### Tuning SiPbN2F2 (Cmmm) to a set lattice parameter b through the pressure

Question: at which pressure does the lattice parameter b of SiPbN2F2 (Cmmm) reach 7.359 Å, within 0.009 Å? Calculations with AM05 in VASP answer it. Runs are available only at 0, 2.5, 5 and 7.5 GPa.

The search starts at 2.5 GPa. The result is 7.471 Å.

So far the value is too high. The search moves to 7.5 GPa because pressure usually shortens the lattice parameters. Result: 7.353 Å.

This meets the target of 7.359 Å. No further runs.